## Screening crystals that contain carbon by bulk modulus

This search goes through 11 crystals that contain carbon looking for a bulk modulus of 94.5 GPa within 5.0 GPa. The bulk modulus of each candidate comes from a separate vdW-DF-cx calculation in SIESTA.

Here is the mean nearest-neighbour distance for each candidate, as found in earlier calculations.

| candidate | mean nearest-neighbour distance (Å) |
|---|---|
| Sc3CdC (Pm-3m) | 2.446 |
| SiC (P6_3mc) | 1.899 |
| MgSc6CdC2 (Fm-3m) | 2.464 |
| HfSnC2 (P-4m2) | 2.180 |
| MgSc3C (Pm-3m) | 2.482 |
| SiC (zinc blende) | 1.901 |
| SiC (wurtzite) | 1.897 |
| Ta2VC3 (P-6) | 2.106 |
| SnC (zinc blende) | 2.206 |
| HfSiC2 (P-4m2) | 2.002 |
| SiSnC2 (P-4m2) | 2.000 |

For crystals that contain carbon, earlier calculations suggest that as mean nearest-neighbour distance rises, bulk modulus tends to fall. The choice of the next candidate follows this trend. Our first calculation is for SiSnC2, with a result of 161.3 GPa. That is too high, so we move to a crystal with a larger mean nearest-neighbour distance: SnC, at 2.206 Å. It gives 115.0 GPa. The result is above the target. Next is Sc3CdC, whose mean nearest-neighbour distance is larger at 2.446 Å, and it comes out at 99.7 GPa. Above target. Going to a larger mean nearest-neighbour distance, we calculate MgSc6CdC2 (2.464 Å) and get 93.3 GPa. Since the value is within the tolerance, this is the crystal the search was meant to find.